**The biaxial strain in the (11-20) plane at which NaMoO2 (R-3m) attains a specified density**

The aim is to find the biaxial strain in the (11-20) plane at which NaMoO2 (R-3m) attains a density of 6.051 g/cm³ (tolerance 0.010 g/cm³). Calculations with PBEsol in Quantum ESPRESSO are used to answer this. The admissible settings are limited to -0.75, 0, +0.75 and +1.5 %.

The run at 0 % returns 6.155 g/cm³. At this stage the result is too high. It is known that stretching a crystal usually lowers its density. The search therefore moves to +0.75 %, where the value is 6.089 g/cm³. A linear estimate from the last two results places the target near +1.18 %. At +1.5 %, the closest setting available, the value is 6.022 g/cm³. The search ends without a suitable setting. Settings +0.75 % and +1.5 % are adjacent and bracket the target of 6.051 g/cm³, but both results fall outside the tolerance. Of the two, +1.5 % comes closest, at 6.022 g/cm³. A straight line between them would meet the target near +1.18 %.